The question here is at which strain along [100] under uniaxial stress the transverse strain of BaMoO4 (I4_1/a) reaches 0.580 %, within 0.100 %, and calculations with r2SCAN in VASP are used to answer it. At our disposal are runs at the settings -3, -1.5, +1.5 and +3 % and at no others, and it is within this set that the answer has to be found.

We begin at +3 %, where the calculation gives -1.140 %. It is known that a crystal that is stretched in one direction usually shrinks across it. With the current value too low, this fixes the side on which the search must continue, and the run with -1.5 % returned 0.587 %. This lies within the tolerance, and the search ends here.